The shear strain between [110] and [001] at which BaSnO3 (cubic perovskite) reaches a target minimum direct gap

The question here is which shear strain between [110] and [001] gives BaSnO3 (cubic perovskite) a minimum direct gap of 1.919 eV, within 0.009 eV. We calculate the minimum direct gap with SCAN, using GPAW. Before these calculations, we relax the crystal structures with HSE06. We can only run the calculations at 0, +1.5, +3 and +4.5 %.

We start at 0 % and obtain 2.091 eV. I start at one end of the range, and the result is too high. This leaves settings on one side only. With +1.5 %, the value becomes 2.039 eV. The last two runs suggest, by a straight line, that the target lies at about +5.0 %. We therefore run at +4.5 %, the closest available choice, and get 1.917 eV. The result falls within the tolerance, so no further run is needed.

To keep track of the steps, the table below sets out every run in the order in which it happens.

\begin{tabular}{lr}
\hline
strain (\%) & minimum direct gap (eV) \\
\hline
0 & 2.091 \\
1.5 & 2.039 \\
4.5 & 1.917 \\
\hline
\end{tabular}